## Which biaxial strain in the (001) plane gives CdGeAs2 (I-42d) the wanted mean nearest-neighbour distance?

The question here is at which biaxial strain in the (001) plane the mean nearest-neighbour distance of CdGeAs2 (I-42d) reaches 2.529 Å, within 0.001 Å. Calculations with MACE-MPA-0 in MACE answer it. One thing to be aware of is that the setting cannot be varied freely. Runs are possible at -0.75, 0, +0.75 and +1.5 % and at no other values.

I started at 0 %, which gives 2.532 Å. The current result is too high, and stretching a crystal usually moves its atoms apart. Putting those two together, the next setting to try was -0.75 %. It gave 2.529 Å. That is within the tolerance, so the search stops here.